We seek the biaxial strain in the (001) plane at which MgZnSiO4 (Imma) has an in-plane stress of -3.49 GPa, to within 0.30 GPa, and we use PBEsol in VASP 6.6.1 to find it. We can run the calculation only at -1.6, -0.8, +0.8 and +1.6 %.

At -0.8 %, the starting point, the calculation yields -1.71 GPa. So far the value is too high. Given that more stretching needs more tensile stress, the search turns to -1.6 %, where the calculation yields -3.54 GPa. This meets the target -3.49 GPa within the tolerance and ends the search after two runs.